The aim is to find, among 11 crystals that contain nitrogen, one whose effective hole mass is 0.24 mₑ within 0.03 mₑ. Candidates are done one at a time, with SCAN in VASP. The candidates and their minimum direct gaps from earlier calculations are listed in the table.

| candidate | structure | minimum direct gap (eV) |
|---|---|---|
| YScN2 | P4/mmm | 0.434 |
| In2BN3 | P3m1 | 0.485 |
| Al3BN4 | Cm | 4.529 |
| InAlN2 | P3m1 | 1.334 |
| ScAl2GaN4 | P4/mmm | 1.221 |
| Y2AlGaN4 | I-4 | 3.225 |
| ScAlGaN3 | I4mm | 1.234 |
| ScInN2 | P-4m2 | 2.221 |
| YAlN2 | P4/mmm | 0.845 |
| GaB2PN2 | P3m1 | 1.504 |
| GaAl3N4 | Cm | 4.095 |

Among crystals that contain nitrogen, those with a larger minimum direct gap mostly have a larger effective hole mass. Earlier results show this. The search uses it. First comes InAlN2, with an effective hole mass of 0.49 mₑ. This is above the target. A candidate with a smaller minimum direct gap is needed, and In2BN3 (0.485 eV) is chosen. It gives 0.25 mₑ. This crystal is the one sought. No further candidates need checking.